Using MACE with MACE-MPA-0, we search for the share of Sb replaced by As giving AlSb (zinc blende) a density of 3.60 g/cm³, within 0.03 g/cm³. The available settings are 0, 25, 50, 75 and 100 %, and runs are limited to these.

The first run, at 50 %, gives 3.95 g/cm³. That is too high, and one run does not show which way to go, so a second run follows at 25 %. It gives 4.05 g/cm³. That step went the wrong way, so the next run is at 100 %, on the other side. It gives 3.62 g/cm³. Since this falls within the tolerance, no further run is needed.